I want to find the biaxial strain in the (0001) plane at which MoSe2 (R3m) has a band gap of 0.669 eV, to within 0.006 eV. The runs use LDA in GPAW 26.7.0. The calculations can be set up at -1, 0, +1 and +2 %, and at no other settings.

At +2 % the result is 0.638 eV.

Only one direction is open now. The first run used the setting at the edge of the range and fell short, so the next run uses +1 %. Its result is 0.671 eV.

The result is within the tolerance, so no further runs are needed. The search took two runs in total.

Interpolated between the runs, 0.669 eV exactly corresponds to roughly +1.06 %.